The aim here is to find the biaxial strain in the (001) plane that gives Cs2CdFeC6N6 (Fm-3m) a strain normal to the plane of 1.44 % within 0.20 %. All calculations were done with SevenNet-0 in SevenNet 0.13.0. Only -2.4, -1.2, +1.2 and +2.4 % can be used as settings.

Starting at +1.2 %, I obtain −1.20 %. I found the value to be too low. As a crystal that is stretched in a plane usually gets thinner across it, the next setting to try was −1.2 %, and it gave 1.44 %. With 1.44 % at −1.2 %, the target is met after two runs.